**A target shear modulus among crystals that contain gallium**

The goal is a shear modulus of 68 GPa, with a tolerance of 4 GPa, among 10 crystals that contain gallium. We work through them one by one with PET-OMat-S calculations in UPET 0.3.1.

We can start from what earlier calculations tell us, namely the volume per atom of each candidate:

```
candidate,volume per atom (Å³)
AlGa3H12 (R-3m),12.471
Sc5Ga2N7 (R-3m),11.040
GaN (wurtzite),11.754
ZrTaNbGa9 (Cm),16.551
Ga2InN3 (Imm2),13.076
Zr2GaInN4 (Cmmm),12.235
AlGaRu2 (Heusler),13.716
Al3GaSbAs3 (Imm2),25.203
Al3GaInBP6 (Cm),19.984
LiGaTe2 (I-42d),30.781
```

So for crystals that contain gallium, the earlier results suggest a rule: when the volume per atom is larger, the shear modulus is mostly lower. We use that to pick candidates. The first candidate is AlGa3H12, which gives 27 GPa. The value is below the target, so we move to Sc5Ga2N7, with its smaller volume per atom of 11.040 Å³. It gives 126 GPa. The linear estimate says a volume per atom of about 11.878 Å³. The best match left is GaN, with 11.754 Å³, and it comes out at 117 GPa. Too high. We go to a larger volume per atom and take Zr2GaInN4, whose volume per atom is 12.235 Å³. That gives 69 GPa. This result falls within the tolerance, which makes this crystal the one being looked for.